To find where the minimum direct gap of BaAlBO3F2 (P-62c) comes to 6.488 eV, within 0.006 eV, we vary the biaxial strain in the (0001) plane and calculate each setting with PBEsol in CP2K. We can compute the crystal only at -1.5, -1, -0.5 and 0 %.

The first run, at 0 %, gives 6.358 eV. No setting lies past the first one, and that first run gives a value that is too low. The search therefore turns to the remaining side and tries -1 %, which produces 6.447 eV. A linear estimate places the target around -1.46 %. We take the nearest setting, -1.5 %, and obtain 6.486 eV. This one is within the tolerance, and the search finishes.

Here are all the runs, in the order they were made.

| strain (%) | minimum direct gap (eV) |
|---|---|
| 0 | 6.358 |
| -1 | 6.447 |
| -1.5 | 6.486 |